The biaxial strain in the (0001) plane at which NbMo3N4 (P-6m2) reaches a given mean nearest-neighbour distance

The question here is what biaxial strain in the (0001) plane brings the mean nearest-neighbour distance of NbMo3N4 (P-6m2) to 2.191 Å, within 0.001 Å. Runs with PET-OMat-S in UPET are used to find it. The data set contains runs for -0.5, 0, +0.5 and +1 %, and for no other settings.

Starting at -0.5 %, the calculation gives 2.179 Å. We know that stretching a crystal usually moves its atoms apart. With the value so far too low, the next run is placed at +0.5 %. It gives 2.187 Å. Drawing a straight line through the last two results puts the target near +1.00 %. The closest setting that can be used is +1 %, and it gives 2.191 Å. Since this falls within the tolerance, the search is complete.